Goal: an ionisation energy of 2.904 eV, within 0.100 eV, among 9 films that contain hydrogen. The ionisation energy comes from r2SCAN calculations in VASP 6.6.1, one candidate at a time. Structural relaxation was done beforehand with PBEsol.

Earlier calculations provide the band gap for all candidates, listed here.

```
candidate	crystal structure	film	band gap (eV)
LaAlH6(11-20)	R-3m	6.4 Å	2.93
Si3H(111)	–	9 Å, H-capped, H at the surface	1.34
Sr2Ca2H7Br(010)	–	14 Å, Br at the surface	3.59
Ba2PtH6(110)	Cmce	10.9 Å	2.35
YbH2(110)	Pnma	5.9 Å	3.20
CaH2(110)	fluorite	17.1 Å	0.89
AlHO2(010)	Pnma	7.1 Å	4.60
Ca2OsH6(111)	Fm-3m	16.5 Å	3.10
Li3Al3H2F10(110)	–	9 Å, H at the surface	6.34
```

Among films that contain hydrogen, the band gap and the ionisation energy have mostly risen together in earlier results: where the band gap is larger, the ionisation energy is usually higher. The search uses this as a guide.

I start with LaAlH6(11-20), which gives 5.633 eV. That is too high, so the next candidate should have a smaller band gap: CaH2(110), with 0.89 eV. It gives 2.955 eV. The search ends with CaH2(110), which gives 2.955 eV, close enough to 2.904 eV, after two runs.